Screening sheets that contain oxygen by ionisation energy

Of 15 sheets that contain oxygen, we looked for one with an ionisation energy of 7.04 eV to within 0.20 eV, calculating the ionisation energy with rVV10 in the unnamed code for one candidate at a time. The table below lists the mean nearest-neighbour distance of each candidate from earlier calculations.

| candidate | form | mean nearest-neighbour distance (Å) |
|---|---|---|
| HfW2O8 | 2 layers | 1.812 |
| PbO | 3 layers | 2.362 |
| PdN2O6 | 2 layers | 1.349 |
| WMoO6 | 2 layers | 1.791 |
| Al2Si4O11 | 2 layers | 1.644 |
| BiBrO | single layer | 2.651 |
| TiGeO3 | 2 layers | 1.929 |
| AgNO2 | 3 layers | 1.494 |
| CrClO | 2 layers | 2.111 |
| SnPbO2 | 2 layers | 2.267 |
| SnO | 2 layers | 2.163 |
| VMoO5 | single layer | 1.729 |
| Sn2O3 | 2 layers | 2.113 |
| NbBr2O | single layer | 2.259 |
| PbSeO3 | 3 layers | 1.880 |

We relied on a trend seen earlier for sheets that contain oxygen, where those with a larger mean nearest-neighbour distance mostly had a lower ionisation energy.

1. The ionisation energy of TiGeO3, the first candidate, was 5.53 eV.
2. The result was below the target, so Al2Si4O11 came next, at a smaller mean nearest-neighbour distance of 1.644 Å. It gave 7.07 eV.

With this result the crystal was identified, and the search was complete.